## Biaxial strain in the (10-10) plane needed for a chosen band gap in YScAl2O6 (P-3m1)

At what biaxial strain in the (10-10) plane does the band gap of YScAl2O6 (P-3m1) reach 3.824 eV, within 0.005 eV? Calculations with PBE in CP2K were used to find out. Calculations are available only at the following settings: -0.5, 0, +0.5 and +1 %.

Starting from −0.5 %, the first result is 3.884 eV. The first run sat at one end of the available settings and its value came out too high. That leaves only the settings on one side, so the next run uses +0.5 %, which gives 3.821 eV. This is within the tolerance of the target, so the search stops here after two runs.